Dependence of the mean nearest-neighbour distance of TiO2 (C2/m) on strain along [010] under uniaxial stress

For TiO2 (C2/m), we seek the strain along [010] under uniaxial stress at which the mean nearest-neighbour distance comes to 1.891 Å within 0.001 Å, using Buckingham calculations in LAMMPS. Calculations are available only at 0, +1.2, +2.4 and +3.6 %, so the answer must be chosen from these settings.

Starting at +3.6 % gives 1.898 Å. Because stretching a crystal usually moves its atoms apart, a value that is too high calls for a move to +2.4 %. That setting gives 1.896 Å. A straight line through the two latest results gives about -0.6 % for the target. The nearest available setting, 0 %, yields 1.885 Å. The last two points, joined by a straight line, meet the target at roughly +1.3 %. The closest available setting is +1.2 %, with a result of 1.891 Å. The target of 1.891 Å is thereby reached within the tolerance, after four runs in total.